### Picking a crystal with a set work function from films that contain oxygen

The aim is to find, among 9 films that contain oxygen, a crystal with a work function of 2.9 eV within 0.1 eV. Candidates are calculated one after another with PBEsol in the unnamed plane-wave code. Below, the mean nearest-neighbour distance of each candidate is given as found in earlier calculations.

\begin{tabular}{lrrr}
\hline
candidate & crystal structure & film & mean nearest-neighbour distance (Å) \\
\hline
Ag2O3(110) & Fdd2 & 8.1 Å & 1.875 \\
Nb4O5(001) & P4\_2/nmc & 7.2 Å & 2.037 \\
Mo2O3(10-11) & R-3c & 9.7 Å & 1.987 \\
HfVO4(100) & P2\_1 & 14.4 Å & 1.924 \\
ScWO4(010) & Cmmm & 6.9 Å & 1.967 \\
CuWO4(010) & P2/c & 16.6 Å & 1.852 \\
Zn2Sn2SeO5(001) & – & 12 Å, Se at the surface & 2.029 \\
Sr2NbRuO6(100) & I4/m & 8.4 Å & 2.042 \\
Sr2VO4(001) & – & 13 Å, Sr at the surface & 2.096 \\
\hline
\end{tabular}

Within films that contain oxygen, those with a larger mean nearest-neighbour distance have mostly shown a smaller work function in earlier results, and this guides the search.

For Nb4O5(001), the first candidate, the calculated work function is 4.1 eV. To bring the value down, the search moves to a larger mean nearest-neighbour distance. With 2.096 Å, Sr2VO4(001) is chosen, and it gives 1.8 eV. A linear estimate based on the last two results points to a mean nearest-neighbour distance of about 2.068 Å, and Sr2NbRuO6(100), the nearest remaining candidate at 2.042 Å, yields 4.0 eV. The search ends here without a match. From the results so far and the rule that guided the search, the wanted crystal should have a mean nearest-neighbour distance between 2.042 Å and 2.096 Å, but none of the untried candidates falls in that range. The closest result came from Sr2VO4(001), at 1.8 eV.